### A survey of crystals of three elements for a chosen minimum direct gap

We search among 9 crystals of three elements for one whose minimum direct gap equals 3.9 eV to within 0.2 eV. Each candidate is calculated in turn, using PBEsol in ABINIT.

Below, the candidates are listed together with their mean atomic mass, which is already known.

| candidate | structure | mean atomic mass (u) |
|---|---|---|
| InAlN2 | I-42d | 42 |
| LiScO2 | Pnma | 21 |
| SrAl4O7 | C2/c | 26 |
| LiMgF3 | cubic perovskite | 18 |
| AgGaS2 | I-42d | 60 |
| LiYO2 | P6_3/mmc | 32 |
| YAlO3 | cubic perovskite | 33 |
| LiAlO2 | Pna2_1 | 16 |
| TlSnF3 | cubic perovskite | 76 |

Among crystals of three elements, a higher mean atomic mass has mostly gone together with a smaller minimum direct gap in earlier results, and the search uses this to decide which candidate to try. For the first candidate, LiScO2, the minimum direct gap is found to be 4.4 eV. That result is too high, so a crystal with a higher mean atomic mass comes next: SrAl4O7, whose mean atomic mass is 26 u. It gives 3.8 eV. This is within the tolerance around the target of 3.9 eV, so the crystal sought has been found.